Which biaxial strain in the (001) plane brings the density of B2PN (P-4m2) to 3.288 g/cm³, within 0.006 g/cm³? Calculations with PBEsol in VASP can answer this. Runs are possible at -2.4, -1.6, -0.8 and 0 % and at no other settings.

At 0 %, the calculation gives 3.212 g/cm³. Because stretching a crystal usually lowers its density, and the current value is too low, the appropriate next step is -1.6 %. The run there gives 3.292 g/cm³. This meets the target within the tolerance. The search is complete after two runs. For reference, interpolation between the calculated points puts the exact value of 3.288 g/cm³ at roughly -1.520 %.